At which pressure does CrNiAs2Se6 (C2) reach a density of 6.36 g/cm³, within 0.04 g/cm³? This is determined by calculations with rev-vdW-DF2 in VASP 6.6.1. No runs are provided outside the set 0, 2, 4 and 8 GPa.

At 4 GPa, the first calculation yields 6.04 g/cm³. Value so far: too low. Physically, pressure raises the density. The search therefore moves to 8 GPa, with the result 6.36 g/cm³. The result matches 6.36 g/cm³ within the tolerance. The search ends after two runs.